Candidates from a set of 9 crystals of space group R3m are calculated one at a time with Stillinger-Weber in LAMMPS, until one shows a longitudinal speed of sound of 2.902 km/s within 0.070 km/s.

Earlier calculations provide the volume per atom for every candidate, as the following table shows.

```
candidate    volume per atom (Å³)
ZnCd4Te5                     32.7
Cd5TeS4                      26.5
Cd4HgTe5                     33.9
Zn2TeSe                      25.6
Zn3Cd2Te4Se                  29.3
Cd2TeSe                      30.7
Hg4Te3Se                     32.2
Zn5TeS4                      21.8
Hg5TeSeS3                    27.2
```

In earlier results for crystals of space group R3m, the longitudinal speed of sound is mostly lower where the volume per atom is larger. This guides which candidate we examine next.

We start with Zn3Cd2Te4Se, whose longitudinal speed of sound comes out at 3.715 km/s. This is too high, so we turn to a crystal with a larger volume per atom: Hg4Te3Se, with 32.2 Å³, gives 2.819 km/s. This is too low, so we turn to a crystal with a smaller volume per atom: Cd2TeSe, with 30.7 Å³, gives 3.701 km/s. Search terminated without result. From the results so far and the search rule, the sought crystal should have a volume per atom between 30.7 Å³ and 32.2 Å³. None of the untried candidates falls in this interval. Closest value obtained: 2.819 km/s, for Hg4Te3Se.